# Screening crystals of space group P-6m2 for a target bulk modulus

The aim of this search is to find which of 13 crystals of space group P-6m2 has a bulk modulus of 161 GPa, within 6 GPa. The bulk modulus is calculated for one candidate at a time with LDA in SIESTA. The candidates and their volumes per atom, as known from earlier calculations, are summarised below.

| candidate | volume per atom (Å³) |
|---|---|
| NbSnS4 | 19.356 |
| ZrMoN2 | 10.613 |
| Al6SiGe | 15.871 |
| TaMoS4 | 17.575 |
| GePbC2 | 17.351 |
| Sn2SbCl | 28.894 |
| HfMoS4 | 18.401 |
| TaWS4 | 17.583 |
| Al2TeSe | 27.177 |
| WMoTe2Se2 | 21.875 |
| Ag3Pd | 15.566 |
| Au3Pd | 16.065 |
| PtMoTe4 | 24.470 |

For crystals of space group P-6m2, a larger volume per atom has mostly been accompanied by a lower bulk modulus in earlier results. This relation is used to direct the search.

1. The first candidate is TaMoS4, whose bulk modulus comes out as 68 GPa.
2. The last result is too low, so a crystal with a smaller volume per atom was taken next: ZrMoN2, with a volume per atom of 10.613 Å³. It gave 317 GPa.
3. Joining the last two results by a straight line gives a volume per atom of about 14.975 Å³ for the target. Among those left, Ag3Pd (15.566 Å³) is nearest, and its result was 158 GPa.

The result matches the target of 161 GPa, so this is the crystal that was looked for.